# Screening of crystals of space group P6/mmm for a target value of volume per atom

A crystal with a volume per atom of 15.11 Å³, within a tolerance of 0.70 Å³, is sought among 10 crystals of space group P6/mmm. Calculations are performed one crystal at a time, with PBE in VASP. The mean atomic mass is known for all candidates, as shown in the table.

| candidate | mean atomic mass (u) |
|---|---|
| CoBr | 69.4 |
| Rb2Re | 119.0 |
| In2S | 87.2 |
| AuPbCl3 | 102.1 |
| Mg3ZrN3 | 29.5 |
| AsTe2 | 110.0 |
| Zn2Tl | 111.7 |
| SnTe3 | 125.4 |
| ZrRu4Si | 87.3 |
| HfBeP2 | 62.4 |

The choice of candidates is guided by earlier results for crystals of space group P6/mmm, in which a higher mean atomic mass mostly goes with a larger volume per atom. The search begins with AuPbCl3, giving 34.07 Å³. To bring the value down, the search moved to a lower mean atomic mass: HfBeP2, with 62.4 u, gave 16.44 Å³. As the last result is too high, Mg3ZrN3, with a lower mean atomic mass (29.5 u), was calculated next and gave 14.91 Å³. The value falls within the tolerance, so the search was stopped at this crystal.